For W3Mo5N8 (P-3m1), the volume per atom depends on pressure. Which value gives 9.60 Å³, within 0.01 Å³? PBEsol calculations in Quantum ESPRESSO decide. The choice of settings is fixed. Calculations can be done at 0, 3, 6 and 12 GPa, and at no other values.

First try: 0 GPa. This gives 9.88 Å³.

Here the result is too high. It is known that pressure lowers the volume per atom. Following this, we try 6 GPa. It yields 9.73 Å³.

Next comes a linear estimate. The last two runs point to about 11.2 GPa. At 12 GPa, the closest setting, the result is 9.60 Å³.

It meets the tolerance. In total the search took three runs.